Using CP2K with PBE+D3(BJ), we change the biaxial strain in its plane for Bi2Te3 (single layer) until its mean nearest-neighbour distance lies within 0.0010 Å of 3.0989 Å. Runs can be done only at -1, 0, +1 and +2 %.

The run at +1 % comes first and returns 3.1174 Å. The current result is too high. Because stretching a crystal usually moves its atoms apart, the step goes to -1 %. It gives 3.0991 Å. That meets the target 3.0989 Å within the tolerance. Search complete after two runs.